# Selecting from crystals of space group P-43m by bulk modulus

Among 11 crystals of space group P-43m, one with a bulk modulus of 45.67 GPa (tolerance 3.00 GPa) is sought. Each candidate is calculated separately, PET-OMAD-S in UPET.

Known volumes per atom of the candidates, from earlier calculations:

```
candidate  volume per atom (Å³)
In4BiP3                  28.131
GaB3As4                  15.704
Zn3CdTe4                 29.505
BeHg3Te4                 30.944
Zn4TeSe3                 23.744
Si4GeSn3                 25.404
Si3Sn5                   28.753
Mg3Cu3Sb4                23.856
Sc3GaN4                  13.468
NbCu3Te4                 25.306
Cd3Cu3P4                 18.223
```

For crystals of space group P-43m, earlier results link volume per atom and bulk modulus: where the volume per atom is larger, the bulk modulus is mostly lower. This sets the order of the search.

Starting with Mg3Cu3Sb4: 56.21 GPa. Too high, so a crystal with a larger volume per atom is next: Si4GeSn3 (volume per atom 25.404 Å³). It gives 61.46 GPa. The rule of thumb fails for Si4GeSn3: its result moved away from the target. So volume per atom is not the only factor. The search goes on. To bring the value down, In4BiP3 is chosen for its larger volume per atom (28.131 Å³). Result: 53.78 GPa. To bring the value down, Si3Sn5 is chosen for its larger volume per atom (28.753 Å³). Result: 51.34 GPa. Too high. Zn3CdTe4, whose volume per atom is 29.505 Å³, is larger in volume per atom and gives 47.36 GPa. This crystal meets the target within the tolerance. The search stops here.